## Finding the pressure that gives LaHO (Fddd) a chosen mean nearest-neighbour distance

Calculations with PBE in Quantum ESPRESSO 7.5 are used to find out at which pressure the mean nearest-neighbour distance of LaHO (Fddd) equals 2.3493 Å, within 0.0060 Å. Only the following settings are available for runs: 0, 3, 6, 9 and 12 GPa.

We begin at 0 GPa and obtain 2.4107 Å. Because pressure usually brings the atoms closer together, a result that is too high points toward 6 GPa. Running at 6 GPa, we obtain 2.3469 Å. We have reached the target of 2.3493 Å within the tolerance, which ends the search.